### Finding a chosen ionisation energy among sheets that contain tellurium

Question: which of 8 sheets that contain tellurium has an ionisation energy of 5.833 eV, within 0.040 eV? The ionisation energy is calculated for one candidate at a time, with LAK in VASP 6.6.1. Geometries come from an earlier relaxation with PBEsol. The table below gives the band gap of the candidates as found in earlier calculations.

```
candidate   band gap (eV)
In8Te2Se5S          2.261
WMo2Te6             1.310
CuTe2Cl             1.126
CuTe2Br             1.158
Al8Te2Se5S          2.307
GaIn5Te6            2.037
Sb2Te3              0.948
CuTe2I              1.156
```

Guide for the choice: in earlier results for sheets that contain tellurium, band gap and ionisation energy mostly rise together.

For CuTe2I, taken first, the ionisation energy is 5.164 eV. The result is below target. Next comes GaIn5Te6, whose band gap is larger at 2.037 eV, and it gives 5.570 eV. To bring the value up, Al8Te2Se5S is chosen (band gap 2.307 eV, larger). Result: 5.814 eV. That matches. Search done after three runs.